Find the pressure at which Zr2CS (P6_3/mmc) has a lattice parameter c of 12.0044 Å, within 0.0070 Å. The runs use PBEsol in Quantum ESPRESSO. Only the settings 0, 2.5, 5 and 7.5 GPa can be used for runs.

We begin at 7.5 GPa and obtain 11.9673 Å. The value is too low. We know that pressure usually shortens the lattice parameters, so 2.5 GPa is the setting to try, and it yields 12.0535 Å.

Drawing a straight line through the last two points puts the target near 5.3 GPa. We run the nearest setting, 5 GPa, and get 12.0091 Å. Close enough to 12.0044 Å, within the tolerance. Done.